## Finding a target mean nearest-neighbour distance among crystals of space group P2_12_12_1

The question here was which of the 8 crystals of space group P2_12_12_1 reaches a mean nearest-neighbour distance of 2.199 Å to within 0.040 Å. I used SevenNet-l3i5+D3(BJ) in SevenNet and calculated the candidates one after the other. Since the mean atomic mass was already available for all candidates, I collected it in this table.

| candidate | mean atomic mass (u) |
|---|---|
| TeH2O4 | 27.66 |
| Na2SnO2 | 39.34 |
| H8Se3C16 | 16.19 |
| H2SeO4 | 20.71 |
| Ba3B2As4 | 81.48 |
| H8C16S3 | 10.98 |
| Na2PbO2 | 57.04 |
| Na2GeO2 | 30.12 |

Earlier results for crystals of space group P2_12_12_1 show that those with a higher mean atomic mass mostly have a larger mean nearest-neighbour distance. I used this to guide my choice.

1. The first candidate I calculated was Na2GeO2, and its mean nearest-neighbour distance came out as 2.041 Å.
2. To bring the result up, I went to Na2SnO2, which has a higher mean atomic mass (39.34 u). Its result was 2.158 Å.
3. Since the result was below the target, I moved to a higher mean atomic mass and tried Na2PbO2 (57.04 u), which gave 2.226 Å.

This crystal is the one I was looking for, so the search ended there.